The aim is to find the biaxial strain in the (001) plane at which the volume per atom of Ba2ZnS3 (Pnma) reaches 27.33 Å³, within 0.03 Å³. Calculations with PBE in VASP are used to answer this. Calculations are available only at the settings -1.5, -1, -0.5 and 0 %.

The initial run is made at −1.5 % and gives 26.99 Å³. The value so far is too low. Since stretching a crystal usually gives it more volume, the next run used −1 %, which gave 27.17 Å³. A straight line fitted to the previous two runs crosses the target at about −0.56 %. The next calculation uses the closest available setting, −0.5 %, and yields 27.34 Å³. The result falls within the tolerance, which ends the search after three runs.